Searching crystals of space group I-42m for a target density of states near the Fermi level

We want to find, among 15 crystals of space group I-42m, one with a density of states near the Fermi level of 0.51 states/eV per atom give or take 0.02 states/eV per atom. Each candidate is calculated in turn using VASP 6.6.1 with r2SCAN.

Earlier calculations give the volume per atom of all candidates, collected in the following table.

```
candidate   volume per atom (Å³)
MnCu2SnTe4                  29.4
CoCu2SnSe4                  22.6
MnCu2SnSe4                  23.7
SrLaTi2O6                   12.1
Ga4SbPN2                    17.2
CaRu2PbO6                   12.0
ZnCu2PbSe4                  23.9
CdCu2PbTe4                  31.1
Cu3BiO4                     11.7
KLaNb2O6                    13.0
In2CdGeBi4                  36.7
GaCu2AgSe4                  22.4
CdAu2GeTe4                  31.6
Cu2SnO4                     12.3
KScRu2O6                    11.4
```

Previous results for crystals of space group I-42m show density of states near the Fermi level mostly decreasing as volume per atom increases, so the candidates are chosen with that in mind.

We start with SrLaTi2O6, which gives 0.29 states/eV per atom. Too low, so we pick a candidate with a smaller volume per atom. KScRu2O6 has 11.4 Å³ and gives 0.55 states/eV per atom. That is too high, so we move to a crystal with a larger volume per atom: CaRu2PbO6, at 12.0 Å³. It gives 0.30 states/eV per atom. Below target. Going to a smaller volume per atom, we calculate Cu3BiO4 (11.7 Å³) and get 0.51 states/eV per atom. The result lies within the tolerance, which makes this crystal the answer.